We search 15 crystals of space group Cmcm for a volume per atom of 12.794 Å³, allowing a deviation of 1.000 Å³. The calculations, one candidate at a time, use MACE-MPA-0 in MACE. To guide the choice, the table below lists the mean atomic mass of each candidate, which is already known.

| candidate | mean atomic mass (u) |
|---|---|
| Ba4BiP | 131.5 |
| SrLuCuS3 | 70.4 |
| Al3SbAs2 | 58.8 |
| MgGeO3 | 29.0 |
| MgZrO3 | 32.7 |
| YbSi | 100.6 |
| ZrSn2 | 109.5 |
| Mo3B | 74.7 |
| YTlGe | 122.0 |
| SrScCuS3 | 48.7 |
| CaTe4S | 97.1 |
| Ti2As2O | 52.3 |
| CsLuCdTe3 | 133.8 |
| RbCaYTe3 | 99.5 |
| TaMo2 | 124.3 |

Earlier results for crystals of space group Cmcm show that those with a higher mean atomic mass mostly have a larger volume per atom, and we use this to guide the choice of candidates.

As a first candidate we take ZrSn2, which gives 23.084 Å³. Since we are above the target, the next candidate should have a lower mean atomic mass. We choose Mo3B, whose mean atomic mass is 74.7 u, and get 13.122 Å³. With this result the search is over, because this crystal is the one being sought.